The aim is to find, among 11 crystals of space group R-3m that contain fluorine, one with a density of 6.916 g/cm³, within 0.200 g/cm³. Candidates are calculated one after another with r2SCAN in GPAW.

For each candidate, the mean atomic mass is already available:

```
candidate  mean atomic mass (u)
NaPF4                      21.7
NaBiF4                     51.3
NaHgF2                     65.4
NaHF2                      15.5
ScAgF4                     38.1
CuBiF4                     58.1
Cs2ClF                     80.1
NaInF2                     44.0
YSF                        46.7
NaAsF4                     29.0
NaScF4                     24.0
```

In crystals of space group R-3m that contain fluorine, as earlier results show, the density mostly rises with the mean atomic mass: a higher mean atomic mass goes with a higher density. This guides the search.

First comes NaBiF4, with a density of 5.708 g/cm³.

Too low. The search moves to a higher mean atomic mass and takes NaHgF2 (65.4 u). Its result is 6.791 g/cm³.

That settles it: this is the crystal that was looked for.